Target: an elastic constant C11 of 117.2 GPa, within 20.0 GPa, for one of 12 crystals that contain boron. Calculations are done one at a time with PBE in VASP.

From previous calculations, the volume per atom of each candidate is listed below.

| candidate | structure | volume per atom (Å³) |
|---|---|---|
| InBAsN | P3m1 | 15.3 |
| TaNbB2 | P4/mmm | 12.2 |
| MgTiB2O6 | R-3 | 9.4 |
| BN | wurtzite | 6.0 |
| AlBSb2 | R3m | 24.2 |
| ScBN2 | P4/mmm | 9.4 |
| MgB2 | P6/mmm | 9.6 |
| B4Sb2AsP | P-42m | 15.5 |
| GaBAs2 | P-4m2 | 18.5 |
| AlBN2 | P-4m2 | 8.2 |
| ZrB | rock salt | 14.8 |
| Al2BSb2As | P3m1 | 24.1 |

Guide for the choice: in earlier results for crystals that contain boron, a larger volume per atom mostly comes with a lower elastic constant C11.

Beginning with TaNbB2 gives 448.1 GPa.

Since the value is too high, a crystal with a larger volume per atom is chosen next. This is GaBAs2, with 18.5 Å³, and it gives 177.9 GPa.

To bring the value down, Al2BSb2As is chosen (volume per atom 24.1 Å³, larger). Result: 114.5 GPa.

This crystal fits the target, and the search ends after three runs.